A series of LDA calculations in SIESTA 5.4.2 was undertaken to establish the pressure at which the lattice parameter c of TaPtS4 (P2/m) lies within 0.003 Å of 5.883 Å. It should be noted that results can be obtained only at 0, 1, 2 and 3 GPa.

The initial run was made at 1 GPa and produced 5.900 Å. Because pressure usually shortens the lattice parameters, a value that is too high indicates which side of the range to pursue. The run at 3 GPa was chosen on that basis and yields 5.860 Å. A linear estimate from the last two results places the target at about 1.9 GPa. The run was made at 2 GPa, the closest setting available, and yielded 5.881 Å. The search is therefore complete, having required three runs in total.